The goal is the biaxial strain in the (0001) plane that brings the density of ZrHf2VSe8 (P-3m1) to 7.002 g/cm³, within 0.020 g/cm³. We calculate with PBE+D3(BJ) in the unnamed plane-wave code. For this question, the data set offers runs at -2, -1, 0, +1 and +2 % and nowhere else.

Starting at 0 %, the calculation gives 6.834 g/cm³. The current value is too low, and stretching a crystal usually lowers its density. The search therefore continues with −2 %, where it finds 7.042 g/cm³. The runs at −2 % and 0 % enclose the target. A run at −1 %, between the two, yields 6.936 g/cm³. The search ends without a match. The target of 7.002 g/cm³ lies between the results for the neighbouring settings −2 % and −1 %, yet both miss the tolerance. Of the two, −2 % comes closest with 7.042 g/cm³. Linear interpolation puts the target at roughly −1.6 %.

All runs mentioned above appear in the table below, from first to last.

```
strain (%)  density (g/cm³)
0                     6.834
−2                    7.042
−1                    6.936
```